The goal is a minimum direct gap of 4.71 eV for MgSc2GeO6 (P2_1/c), give or take 0.01 eV. The question is what pressure gets there. We use PBEsol calculations in the unnamed plane-wave code to find out. Runs were possible at a fixed set of settings only. These were 0, 5, 10 and 15 GPa.

A first calculation at 0 GPa gives 4.45 eV. A value that is too low at an end of the range leaves just one direction to go. So the search moves to 5 GPa. This run gives 4.54 eV.

Draw a straight line through the last two points. It reaches the target near 14.4 GPa. At 15 GPa, the nearest option, the result is 4.71 eV. The value is within the tolerance. No further runs are needed.